Question: at which pressure does the density of ScAuGe (P6_3mc) reach 9.70 g/cm³, within 0.05 g/cm³? Calculations with r2SCAN in GPAW are used to answer it. The settings at which a run can be performed are 0, 5, 10 and 15 GPa, and no intermediate values are available.

Run 1 is made at 0 GPa. Result: 9.30 g/cm³.

So far the result is too low. It is known that pressure raises the density. The next setting is therefore 10 GPa, and it yields 10.04 g/cm³.

A straight line through the last two runs reaches the target at about 5.4 GPa. The nearest available setting is 5 GPa, which gives 9.69 g/cm³.

This is within the tolerance of the target, and the search stops after three runs.